Among crystals that contain antimony, a crystal with the wanted shear modulus

Which of these 12 crystals that contain antimony has a shear modulus of 28 GPa, to within 1 GPa? We work through them one at a time with PET-OMAD-S in UPET. Before starting, it helps to have the mean nearest-neighbour distance of each candidate at hand. These values come from earlier calculations:

| candidate | mean nearest-neighbour distance (Å) |
|---|---|
| In5SbAs2P2 (R3m) | 2.602 |
| Al2Ga2SbAs3 (Fmm2) | 2.481 |
| Ga3InSb3N (R3m) | 2.292 |
| In3Ag3SnSb (Pm) | 2.825 |
| Al2InSbP2 (Cm) | 2.439 |
| KSb2 (cubic Laves) | 3.382 |
| Bi2Sb2Te5Se (Cm) | 2.989 |
| AlIn4Sb3As2 (R3m) | 2.679 |
| GaIn3Sb4 (P-43m) | 2.729 |
| Ga3In3Sb5N (Cm) | 2.464 |
| Al4GaSb4As (Cm) | 2.586 |
| Li2NbSbO6 (R-3) | 1.968 |

Among crystals that contain antimony, a larger mean nearest-neighbour distance mostly goes with a lower shear modulus, according to earlier results. This tells us where to look first. First up is GaIn3Sb4, with a result of 21 GPa. Too low. The next candidate is In5SbAs2P2, with a smaller mean nearest-neighbour distance of 2.602 Å, and it gives 25 GPa. Drawing a straight line through the last two points, we expect the target near a mean nearest-neighbour distance of 2.507 Å. So we take Al2Ga2SbAs3 (2.481 Å) and get 35 GPa. From the two latest results, a straight line gives a mean nearest-neighbour distance of roughly 2.566 Å. Among those left, Al4GaSb4As is nearest with 2.586 Å, and its result is 30 GPa. This search ended without a match. Going by the results so far and the rule that guided the search, the crystal we want should have a mean nearest-neighbour distance between 2.586 Å and 2.602 Å, but none of the candidates we have not yet tried falls in that range. The closest we came was Al4GaSb4As, at 30 GPa.